A search over the share of Cl replaced by Br for the band gap of MnCdCl4 (single layer)

The band gap of MnCdCl4 (single layer) depends on the share of Cl replaced by Br, and the task is to find the setting at which it equals 1.60 eV within 0.01 eV. All calculations use PBEsol in Quantum ESPRESSO. The calculations are possible at the settings 0, 25, 50, 75 and 100 % and at no others.

As a starting point, a run at 0 % yields 1.90 eV. With the first run at an extreme setting and its value too high, all remaining choices lay on one side. Of these, 50 % was taken next. Its result was 1.83 eV. The direction of the last step was right, but its size was not sufficient. At 75 %, further along, the calculation gives 1.69 eV. Drawing a straight line through the last two runs places the target near 91 %. The closest setting that can be used is 100 %, and there the result is 1.60 eV. This is within the tolerance, and the search ends here after four runs.